We search 15 crystals that contain antimony for a Young's modulus of 52 GPa. The tolerance is 3 GPa. Candidates are calculated one at a time with PET-OMAD-S in UPET 0.3.1.

For each candidate, earlier calculations provide the mean nearest-neighbour distance. These values are collected below.

```
candidate       structure  mean nearest-neighbour distance (Å)
Al3Ga2Sb4As          Imm2                                2.604
In2B2SbAs2P            C2                                2.196
InBSbN               P3m1                                1.887
Ga2In5SbAs6           R3m                                2.580
GaSb                 R-3m                                2.558
Al3SbAs2             P3m1                                2.491
TiCoSb       half-Heusler                                2.519
BaScAg2Sb4           P4mm                                2.978
Sn3SbAs2             Immm                                2.855
Ga3InSb3N             R3m                                2.292
Al2In2Sb3As            Pm                                2.633
In2CdSnSb4             Cm                                2.801
AlIn3Sb2As2            Pm                                2.602
Ga5SbAs2P2            R3m                                2.412
In4Sb3P              Pmm2                                2.689
```

Among crystals that contain antimony, a larger mean nearest-neighbour distance mostly goes with a lower Young's modulus. Earlier results show this. It guides which candidate to try next.

1. Starting with Ga5SbAs2P2, we obtain 91 GPa.
2. The last result is too high. So the next candidate has a larger mean nearest-neighbour distance: In4Sb3P, at 2.689 Å. It gives 53 GPa.

The target was 52 GPa. This crystal meets it, so the search stops here.